The pressure is to be found at which Si2Ge3Sn3 (P3m1) has a mean nearest-neighbour distance of 2.48 Å, within 0.01 Å. Calculations are done with PET-OMat-S in UPET. Runs can be performed at the following settings only: 0, 1.5, 3 and 6 GPa.

At 0 GPa, the first result is 2.56 Å. The value so far is too high. Since pressure usually brings the atoms closer together, 3 GPa was run next. It gave 2.52 Å.

A straight line through the last two runs reaches the target at about 6.0 GPa. The nearest available setting, 6 GPa, gives 2.48 Å. With this, the target of 2.48 Å is matched within the tolerance. The search ends here.